# Finding a crystal of a chosen minimum direct gap among crystals that contain aluminium

A search is made among 12 crystals that contain aluminium for a minimum direct gap of 2.3 eV, within 0.1 eV. One candidate at a time is calculated, with LDA in GPAW. Earlier calculations give the following values of volume per atom for the candidates.

<table>
<tr><th>candidate</th><th>structure</th><th>volume per atom (Å³)</th></tr>
<tr><td>Ca2TaAlO6</td><td>P4/mmm</td><td>11.2</td></tr>
<tr><td>Al2BAs3</td><td>Imm2</td><td>19.1</td></tr>
<tr><td>AlGa2SbP2</td><td>I-4m2</td><td>22.4</td></tr>
<tr><td>Al2SbP</td><td>P-4m2</td><td>23.9</td></tr>
<tr><td>ZnAlBS4</td><td>I-4</td><td>17.8</td></tr>
<tr><td>AlP</td><td>wurtzite</td><td>20.1</td></tr>
<tr><td>Al3Ga5S8</td><td>P3m1</td><td>20.8</td></tr>
<tr><td>YScAl2O6</td><td>P4/mmm</td><td>9.5</td></tr>
<tr><td>BaAlSiH</td><td>P3m1</td><td>19.9</td></tr>
<tr><td>Al2GeSe</td><td>I-42d</td><td>23.1</td></tr>
<tr><td>Al4Ge</td><td>R-3m</td><td>24.5</td></tr>
<tr><td>AlInO3</td><td>P6_3/mmc</td><td>10.6</td></tr>
</table>

Earlier results for crystals that contain aluminium show that those with a larger volume per atom mostly have a smaller minimum direct gap. This was used to guide the choice.

A first calculation, for YScAl2O6, gives 2.5 eV. To bring the result down, AlInO3 is calculated next, with a larger volume per atom of 10.6 Å³. It gives 2.8 eV. Against the rule of thumb, AlInO3 moved the result away from the target. Clearly the volume per atom is not the only factor, and the search goes on. Since the last value exceeds the target, a candidate with a larger volume per atom is chosen. Ca2TaAlO6 (11.2 Å³) gives 2.3 eV. This crystal is the one sought, and the search ends.